At what biaxial strain in the (100) plane does the in-plane stress of BiSbAs2O10 (P-1) reach 1.15 GPa, within 0.20 GPa? We answer this with WC calculations in SIESTA. Pick from -2, -1, +1 and +2 %. Those are the only settings we can run.

We start at +2 %. The result is 2.06 GPa. With the value too high, we look to what we know: more stretching needs more tensile stress. This points to -1 %, which gives -1.09 GPa. The linear estimate from the last two runs is about +1.1 %. The nearest setting is +1 %. There we get 1.06 GPa. The search ends here, after three runs, since this result meets the target within the tolerance.